The question is which of 11 crystals of space group R-3m has a volume per atom of 11.97 Å³, within 0.50 Å³. The volume per atom is calculated with PET-OMAD-S in UPET, one candidate at a time.

The following table lists the candidates with the mean atomic mass of each, taken as known.

| candidate | mean atomic mass (u) |
|---|---|
| CdIr4 | 176.26 |
| MgHfAs2 | 88.16 |
| Pb2TeS | 143.51 |
| InWO2 | 82.66 |
| ZnAlGa | 54.03 |
| Au2IO3 | 94.81 |
| Al2Cu5Pt | 70.85 |
| LiGaTe2 | 82.97 |
| Hf2Ti2C3N | 62.84 |
| TiNb2B6 | 33.17 |
| GaN | 41.87 |

For crystals of space group R-3m, earlier calculations indicate that where the mean atomic mass is higher, the volume per atom is mostly larger as well. This trend steers the search.

First to be calculated is Au2IO3, which comes out at 16.91 Å³. Since the result lies above the target, the next candidate should have a lower mean atomic mass. The crystal Hf2Ti2C3N, with 62.84 u, gives 10.92 Å³. A linear estimate through the previous two points places the target at a mean atomic mass near 68.44 u. Of the untried candidates, Al2Cu5Pt with 70.85 u lies closest and comes out at 12.47 Å³. The result lies within the allowed deviation from the target, and this crystal ends the search.